Calculations with PBE, performed in GPAW, are used to locate the thickness of a film with (100) faces at which Li3PSe4 (I-42m) has a mean nearest-neighbour distance of 2.316 Å, within 0.001 Å. Calculations are available only at the following settings: 6, 8.9, 11.9 and 14.9 Å.

At 14.9 Å, the starting point, the calculation returns 2.340 Å.

Since the first run already used an extreme setting and its result came out too high, there was no choice about the direction of the next step. That step was 8.9 Å, with a result of 2.324 Å.

Direction correct, distance too short: the next run goes on to 6 Å and gives 2.316 Å.

That is close enough to the target of 2.316 Å, so the search stops after three runs.

The following table summarises each of these runs in turn, from the first to the last.

| thickness (Å) | mean nearest-neighbour distance (Å) |
|---|---|
| 14.9 | 2.340 |
| 8.9 | 2.324 |
| 6 | 2.316 |